**Selecting from films with (11-20) faces by ionisation energy**

To find an ionisation energy of 5.257 eV, within 0.050 eV, among 8 films with (11-20) faces, we calculate the ionisation energy of single candidates in turn, with PBE+D3(BJ) in CP2K 2026.2. Before these calculations, the structures were relaxed with a different method, PBE.

Earlier calculations give the following values of band gap for the candidates.

```
candidate        crystal structure    film  band gap (eV)
HgZnTe2(11-20)                 R3m   6.8 Å            1.0
BaMgC2O6(11-20)               R-3m  10.2 Å            3.8
AlInO3(11-20)                  R3c  10.4 Å            1.7
LiAlS2(11-20)                  R3m   5.7 Å            2.0
ZnCdO2(11-20)                  R3m   5.1 Å            1.1
In2TeC(11-20)                  R3m   8.0 Å            0.6
ZnHgS2(11-20)                  R3m   8.1 Å            1.4
Al3As2P(11-20)                P3m1  10.0 Å            0.9
```

To choose the next candidate, we use a trend seen in earlier results for films with (11-20) faces: where the band gap is larger, the ionisation energy is mostly higher as well. Our first candidate, In2TeC(11-20), has an ionisation energy of 4.851 eV. Since we are below the target, we choose a crystal with a larger band gap. ZnHgS2(11-20), at 1.4 eV, gives 5.938 eV. A straight line through the last two results puts the target at a band gap of about 0.9 eV. Among the crystals left, Al3As2P(11-20) comes nearest, with 0.9 eV, and it gives 5.538 eV. The search stops here without finding the crystal. The rule we followed, together with what we have computed, points to a band gap between 0.6 eV and 0.9 eV, but no candidate left to try has a value there. Of the crystals examined, Al3As2P(11-20) came nearest, with 5.538 eV.